The aim of this numerical experiment is to find the biaxial strain in the (100) plane at which the mean nearest-neighbour distance of Mo4Se3S5 (Cm) reaches 2.4248 Å, within 0.0020 Å, using PET-OMat-S+D3(BJ) calculations in UPET. Runs are available at -3.6, -2.4, -1.2 and 0 % and at no other setting.

Starting at 0 %, we obtain 2.4278 Å.
As the current result is too high and stretching a crystal usually moves its atoms apart, the search continues on the side this indicates, with −2.4 %. That run gives 2.4131 Å.
The results at −2.4 % and 0 % lie on opposite sides of the target. We therefore try −1.2 %, in between, and obtain 2.4202 Å.
No available setting meets the tolerance. The target of 2.4248 Å lies between the results for the neighbouring settings −1.2 % and 0 %, but neither comes close enough. The closer of the two is 0 %, with 2.4278 Å, and a straight line between the two results reaches the target at about −0.5 %.